I want to know at what strain along [100] under uniaxial stress the density of BaCaGa2Bi2 (P2/m) comes to 6.50 g/cm³, within 0.01 g/cm³, and I determine this from PET-MAD-S 1.6 calculations run in UPET 0.3.1. Only the following settings can be run: -1.2, 0, +1.2 and +2.4 %.

A first calculation at 0 % yields 6.47 g/cm³.

The value so far is too low. Since stretching a crystal usually lowers its density, I moved to -1.2 %, which gave 6.52 g/cm³. Conclusion: no available setting gives 6.50 g/cm³ within tolerance. The results for -1.2 % and 0 %, which sit next to each other, fall on either side of it. -1.2 % comes closest with 6.52 g/cm³. Interpolating linearly between the two, I expect the target at about -0.7 %.